# Which of the films with (11-20) faces that contain lanthanum has the wanted work function

The aim is to find, among 10 films with (11-20) faces that contain lanthanum, one with a work function of 2.673 eV, within a tolerance of 0.050 eV. The calculations use PBEsol in Quantum ESPRESSO and are done one candidate at a time. The table below lists the mean nearest-neighbour distance of each candidate, taken from earlier calculations.

\begin{tabular}{lrrr}
\hline
candidate & crystal structure & film & mean nearest-neighbour distance (Å) \\
\hline
LaCu2(11-20) & P6/mmm & 4.3 Å & 2.595 \\
LaRu3SiSb(11-20) & P-6m2 & 11.5 Å & 2.583 \\
SrLa(11-20) & WC type & 7.7 Å & 3.552 \\
LaY(11-20) & WC type & 10.9 Å & 3.470 \\
Sr2CaLa3(11-20) & – & 12 Å, Ca at the surface & 3.515 \\
LaNi2Si(11-20) & R-3m & 4.0 Å & 2.406 \\
LaCuO3(11-20) & R-3c & 8.2 Å & 1.972 \\
LaHg2(11-20) & P6/mmm & 12.5 Å & 3.033 \\
NaSr2La3(11-20) & – & 12 Å, Na at the surface & 3.436 \\
La2CuAgSi2(11-20) & P-6m2 & 8.5 Å & 2.595 \\
\hline
\end{tabular}

Among films with (11-20) faces that contain lanthanum, a larger mean nearest-neighbour distance has mostly gone with a smaller work function in earlier results. We use this to pick the next candidate. The search begins with LaCuO3(11-20), and the result is 6.087 eV. Since the result exceeds the target, the next choice is Sr2CaLa3(11-20), whose mean nearest-neighbour distance of 3.515 Å is larger. It yields 2.846 eV. The value is too high, which points to a larger mean nearest-neighbour distance. The next choice, SrLa(11-20) at 3.552 Å, yields 2.650 eV. So this is the crystal that was looked for, and no further candidates need to be checked.